A refractive index of 2.12, within 0.03, is the target for a search among 11 crystals that contain lithium. The calculations use LDA in Quantum ESPRESSO, one candidate after another.

The minimum direct gap of each candidate is known from earlier calculations and is listed below.

```
candidate  structure  minimum direct gap (eV)
LiCl       rock salt                      6.6
LiI        CsCl type                      2.0
LiAlO2          R-3m                      6.9
SrLi2GeS4      I-42m                      1.8
LiF         wurtzite                      7.9
LiHO          P4/nmm                      4.2
LiTaO3           R3c                      3.8
LiCl       CsCl type                      4.8
LiBr       CsCl type                      3.6
LiF        rock salt                      9.8
Li2HfO3         C2/m                      4.7
```

For crystals that contain lithium, earlier results link a larger minimum direct gap to a lower refractive index in most cases. The choice of the next candidate follows this trend. The first candidate is LiF (rock salt), with a refractive index of 1.45. This is too low, so the next candidate has a smaller minimum direct gap: Li2HfO3, at 4.7 eV. It gives 1.94. Drawing a straight line through the last two results gives a minimum direct gap of about 2.8 eV. LiI, with 2.0 eV, lies nearest and yields 2.14. The result lies within the tolerance, so this crystal is the one sought. The search took three runs.